At which biaxial strain in the (110) plane does the mean nearest-neighbour distance of MnCo (P4/mmm) reach 2.3597 Å, within 0.0030 Å? PBEsol calculations in Quantum ESPRESSO 7.5 answer this. Calculations are available only at the following settings: -3, -2, -1 and 0 %.

At 0 %, the first run yields 2.4120 Å. The result is too high, and because stretching a crystal usually moves its atoms apart, the next setting is -2 %. It yields 2.3854 Å. The last step went the right way but not far enough, so the next run is at -3 %. It gives 2.3611 Å. The value falls inside the tolerance around the target, 2.3597 Å, and the search ends.